Searching crystals of three elements for a chosen maximum zone-centre phonon frequency without LO shift

The target is a maximum zone-centre phonon frequency without LO shift of 305 cm⁻¹, with a tolerance of 10 cm⁻¹. There are 10 crystals of three elements to choose from. We calculate them one at a time, with SevenNet-0 in SevenNet.

The mean atomic mass does not need to be calculated. The table below gives it for every candidate.

| candidate | structure | mean atomic mass (u) |
|---|---|---|
| HfRuSe4 | P4/mmm | 99.24 |
| Sr2NF | R-3m | 52.06 |
| AlCu4Si | P-6m2 | 51.54 |
| MgCu3O4 | P3m1 | 34.87 |
| Co2NiW3 | P-3m1 | 121.35 |
| ScTaCo2 | P4/mmm | 85.94 |
| TaAl2Ru | I-4m2 | 84.00 |
| LuGaIn2 | P4/mmm | 118.58 |
| Sc3C2F | P-3m1 | 29.65 |
| Co2Ni3Pt3 | P4mm | 109.90 |

Earlier results for crystals of three elements show a trend. Those with a higher mean atomic mass mostly have a lower maximum zone-centre phonon frequency without LO shift. We use this to guide our choice.

Let us begin with Co2NiW3. Its maximum zone-centre phonon frequency without LO shift is 257 cm⁻¹. This falls short of the target. Next we look for a lower mean atomic mass. We take Co2Ni3Pt3, whose mean atomic mass is 109.90 u. It yields 252 cm⁻¹. With Co2Ni3Pt3, we got further from the target. The rule of thumb did not work here. Other things besides the mean atomic mass matter. The search goes on. Since the value was too low, HfRuSe4 was calculated next, as its mean atomic mass of 99.24 u was lower. The result was 204 cm⁻¹. The result for HfRuSe4 is a surprise. It lies further from the target, although the mean atomic mass suggested otherwise. The mean atomic mass is not the only factor. The search continues. Since the value was below the target, TaAl2Ru was tried next, with a lower mean atomic mass of 84.00 u. The result was 298 cm⁻¹. Here we have found the crystal we were looking for. No more candidates need checking.